There are 13 crystals of three elements to choose from. We want one with a maximum zone-centre phonon frequency without LO shift of 224 cm⁻¹, give or take 20 cm⁻¹. We calculate one candidate at a time with MACE-MPA-0 in MACE 0.3.16.

For each candidate, the volume per atom is already known from earlier calculations. The table shows these values.

| candidate | volume per atom (Å³) |
|---|---|
| ZnHgO2 (P3m1) | 15.138 |
| Ni4Bi3Sb (P-6m2) | 19.427 |
| NbSiO4 (R-3m) | 9.316 |
| FeCo2Pt2 (I4/mmm) | 13.220 |
| Zr4CoHg (I422) | 20.541 |
| FeAsO4 (Cmcm) | 12.325 |
| Sr4N2O (I4/mmm) | 21.822 |
| NbCrN2 (P4/mmm) | 10.028 |
| ZrHf3N4 (Pm-3m) | 11.792 |
| AlGa2As3 (Cm) | 23.561 |
| Ta2NbSi6 (C222) | 14.521 |
| HfTi3Se8 (Cmmm) | 21.161 |
| B4PN3 (P-43m) | 7.618 |

I used a trend from earlier results for crystals of three elements. In these, a larger volume per atom mostly comes with a lower maximum zone-centre phonon frequency without LO shift. We start with Zr4CoHg. The result is 193 cm⁻¹. That value is too low. We move to a smaller volume per atom and take Ni4Bi3Sb, whose volume per atom is 19.427 Å³. The result is 208 cm⁻¹. This is within the tolerance of the target. So this is the crystal we were looking for.